Control of density in Hf2CoNi2Si4 (Imm2) by pressure

This study identifies, by calculation, the pressure required for the density of Hf2CoNi2Si4 (Imm2) to equal 7.81 g/cm³ within 0.05 g/cm³. All runs use PBE as implemented in CP2K. Runs are available exclusively at 0, 3, 6 and 12 GPa, and no intermediate settings were examined.

Starting at 0 GPa, we obtain 7.65 g/cm³. The present value is too low. Because pressure raises the density, the appropriate next setting is 6 GPa, and this yields 8.40 g/cm³.

As the target is enclosed by the runs at 0 GPa and 6 GPa, we proceed to 3 GPa, between them, and obtain 7.84 g/cm³. This value meets the target within the tolerance, and no further calculations are required. Interpolation indicates that exactly 7.81 g/cm³ corresponds to roughly 2.53 GPa.